## Films with (100) faces that contain nitrogen screened for band gap

The search looks among 13 films with (100) faces that contain nitrogen for one with a band gap of 3.526 eV ± 0.100 eV. Candidates are calculated one by one with PBEsol in Quantum ESPRESSO 7.5. The table below lists the mean nearest-neighbour distance of every candidate, taken from earlier calculations.

| candidate | crystal structure | film | mean nearest-neighbour distance (Å) |
|---|---|---|---|
| ScInN2(100) | C2/m | 14.5 Å | 2.198 |
| GaAlN2(100) | P-4m2 | 11.0 Å | 1.881 |
| ZrBN2Cl(100) | I-4m2 | 5.9 Å | 1.741 |
| NaN3(100) | C2/m | 14.8 Å | 1.503 |
| Ti5C2N3(100) | C2/m | 6.7 Å | 2.001 |
| TaNbN2(100) | Imm2 | 5.8 Å | 2.062 |
| Ga2PN(100) | Pmn2_1 | 7.0 Å | 1.995 |
| LiSiNO(100) | Pca2_1 | 10.4 Å | 1.697 |
| Ti2CN(100) | Pmmn | 7.5 Å | 2.036 |
| Zn2NCl(100) | Pna2_1 | 9.1 Å | 1.957 |
| Al2B3N5(100) | C2 | 9.4 Å | 1.569 |
| Hf2Mo2CN(100) | Cmmm | 13.9 Å | 2.113 |
| AlBN2(100) | Pmn2_1 | 9.9 Å | 1.612 |

Within films with (100) faces that contain nitrogen, earlier results link a larger mean nearest-neighbour distance to a smaller band gap in most cases. Candidates are chosen with this in mind.

Candidate 1, Ga2PN(100), yields 1.899 eV. Since the value is below the target, the next candidate has a smaller mean nearest-neighbour distance: ZrBN2Cl(100) at 1.741 Å, giving 1.833 eV. For ZrBN2Cl(100), the rule of thumb fails: the result moved away from the target. The mean nearest-neighbour distance alone does not settle the matter, so the search goes on. To bring the value up, NaN3(100) is chosen for its smaller mean nearest-neighbour distance of 1.503 Å. It yields 4.097 eV. The last two results, on a straight line, place the target near a mean nearest-neighbour distance of 1.563 Å. We take Al2B3N5(100), the closest of the rest at 1.569 Å, and obtain 3.469 eV. This crystal meets the target of 3.526 eV, and the search stops here.